One of 10 crystals that contain aluminium is to be found whose band gap is 0.516 eV, to within 0.040 eV. PBE+D3 calculations in SIESTA treat one candidate at a time.

Table: volume per atom for each candidate, from earlier calculations.

| candidate | volume per atom (Å³) |
|---|---|
| AlGaInSb3 (Cm) | 31.82 |
| AlSb (zinc blende) | 29.87 |
| AlGa4SbAs4 (I-4m2) | 24.75 |
| AlGaInAs3 (Cm) | 25.40 |
| AlGaInN3 (Cm) | 12.60 |
| Al2GaIn2As5 (Cm) | 25.67 |
| AlGa2InP4 (P3m1) | 22.13 |
| AlGa4N5 (I-4) | 11.46 |
| Al2GaInAs3P (Amm2) | 24.23 |
| AlGaInP3 (Cm) | 22.55 |

Guide: among crystals that contain aluminium, earlier results link a larger volume per atom with a smaller band gap in most cases.

Starting with AlGaInP3, the calculation gives 1.111 eV. Too high, so next a crystal with a larger volume per atom: Al2GaIn2As5, at 25.67 Å³. It gives 0.520 eV. This is the crystal sought, and the search stops here after two runs.